Question: which of 10 crystals of four elements has a Debye temperature of 239.83 K, within 20.00 K? The Debye temperature is calculated with PBEsol in the unnamed code, one candidate at a time. The mean atomic mass of each candidate is already known:

| candidate | mean atomic mass (u) |
|---|---|
| CsRbPb2I6 (Pmn2_1) | 139.42 |
| Ba2Na3SrP3 (Amm2) | 58.24 |
| SrCaMg2O8 (P-1) | 25.36 |
| NiCuAg2Sn4 (C2/m) | 101.60 |
| ZrHfTi2Si8 (Amm2) | 49.18 |
| Y2GaInO6 (P-6m2) | 45.83 |
| Al2Ag2Se3S (C2) | 67.33 |
| TaW2CN2 (Amm2) | 98.11 |
| Ba3Na3Bi2P (P-6) | 103.32 |
| Mg4ZnCdO6 (Pm) | 30.92 |

For crystals of four elements, earlier results indicate that the Debye temperature is mostly lower where the mean atomic mass is higher. The search uses this to decide which candidate to try. The search starts with Ba3Na3Bi2P. The result is 198.33 K. This is too low. The next candidate is TaW2CN2, whose mean atomic mass is lower, at 98.11 u. It gives 586.45 K. Above the target. A higher mean atomic mass is needed, so NiCuAg2Sn4 comes next, with 101.60 u. Its result is 250.81 K. This crystal meets the target. Done.